### Finding the strain along [010] under uniaxial stress that gives Ge3SnO8 (Cmmm) its wanted minimum direct gap

Which strain along [010] under uniaxial stress gives Ge3SnO8 (Cmmm) a minimum direct gap of 1.21 eV, within 0.01 eV, is the question here, and calculations with PBEsol in VASP 6.6.1 settle it. We restrict the runs to -2.4, -1.2, 0, +1.2 and +2.4 %, and no intermediate settings are computed.

The search starts at -2.4 %, where the result is 1.26 eV. With the first run at the edge of the range and its value too high, every remaining candidate lies on one side. The search turns to 0 % and obtains 1.15 eV.

A linear estimate places the target at about -1.3 %. Taking the nearest available setting, -1.2 %, we obtain 1.21 eV. With this result inside the tolerance, the search concludes.